Consider Hf3Nb2N5 (R-3m). Calculations with r2SCAN in VASP 6.6.1 are used to find the pressure at which its lattice parameter a equals 3.1463 Å, to within 0.0020 Å. Runs are available only at 0, 3, 6 and 12 GPa, and no intermediate settings may be used.

At 0 GPa, the starting point, the result is 3.1575 Å. So far the value is too high. Since pressure usually shortens the lattice parameters, the next setting should lie on the side that corrects this, and we therefore try 6 GPa, which gives 3.1374 Å. If the last two results are joined by a straight line, the target falls at about 3.3 GPa. We calculate at 3 GPa, the available setting nearest to it, and get 3.1472 Å. That is close enough to 3.1463 Å to meet the tolerance, and the search is therefore finished.